# Search among crystals of space group P4mm for a target Fermi velocity

Which of 10 crystals of space group P4mm has a Fermi velocity of 2.87 ×10⁵ m/s, within 0.04 ×10⁵ m/s? To answer this, I calculated the Fermi velocity of one candidate after another with LDA in Quantum ESPRESSO. The structures used here are those obtained from an earlier relaxation with PBEsol. I used the already known mean atomic masses of the candidates, collected in the following table.

```
candidate  mean atomic mass (u)
ScVMnCo                   52.44
Ti2CuRu                   65.09
ScZrMnCo                  62.51
AlCoCuRu                  62.63
Nb2CuRu                   87.61
CdCoIrSi                  97.91
MnFeNiPt                  91.14
ScMnCoMo                  63.69
CoRuSiGe                  65.18
TiAlCoCu                  49.33
```

I picked the next candidate using a trend seen in earlier results for crystals of space group P4mm, where those with a higher mean atomic mass mostly also have a higher Fermi velocity. For the first candidate, CdCoIrSi, the calculation gives 3.77 ×10⁵ m/s. To bring the result down, I turned to CoRuSiGe, which has a lower mean atomic mass of 65.18 u. Its result is 2.44 ×10⁵ m/s. To raise the result, I turned to Nb2CuRu, which has a higher mean atomic mass of 87.61 u. Its result is 3.44 ×10⁵ m/s. I stopped the search at this point. The results and the search rule put the wanted mean atomic mass between 65.18 u and 87.61 u, but no untried candidate lies in this interval. Of the crystals I computed, CoRuSiGe came closest, at 2.44 ×10⁵ m/s.